For Sn8Te7S (Pmmm), we look for the biaxial strain in the (100) plane that brings the volume per atom to 28.721 Å³, allowing a deviation of 0.060 Å³, and we do so by running PBEsol calculations in GPAW. We should keep in mind that runs are possible only at -3, -2, -1 and 0 %.

The search opens with a run at 0 %, which gives 29.897 Å³. We know that stretching a crystal usually gives it more volume. With the current value too high, this points us toward −2 %, and the run there gives 29.118 Å³. A straight line through the last two runs reaches the target at about −3.0 %. The nearest available setting is −3 %, which gives 28.753 Å³. Since this is within the tolerance of the target, the search ends at this point.